**Reaching a chosen mean nearest-neighbour distance in Ti2Al5Ag (P2) by adjusting the strain along [001] under uniaxial stress**

This work finds, by EAM calculations with LAMMPS, the strain along [001] under uniaxial stress for which the mean nearest-neighbour distance of Ti2Al5Ag (P2) equals 2.8680 Å to within 0.0005 Å. Runs are available at -1, 0, +1 and +2 % and at no intermediate values.

We start at 0 % and obtain 2.8758 Å. The value exceeds the target. Since a single run gives no direction, we try +2 % next, obtaining 2.8679 Å.

This lies within the tolerance of the target, so the search ends after two runs. An interpolation between the runs places the exact value of 2.8680 Å near +1.97 %.